The aim here is to find the pressure for which Cu (fcc) has a density of 9.390 g/cm³, within 0.040 g/cm³, using PET-OMat-S calculations in UPET. Runs are limited to 0, 4, 8 and 16 GPa, and no intermediate settings are available.

A first calculation is made at 0 GPa and gives 8.957 g/cm³. Physically, pressure raises the density. As the value so far is too low, the next run was made with 8 GPa, which yields 9.412 g/cm³. The deviation from the target is now within the tolerance. In all, two runs were made. Interpolated between the calculated points, 9.390 g/cm³ is reached at about 7.61 GPa.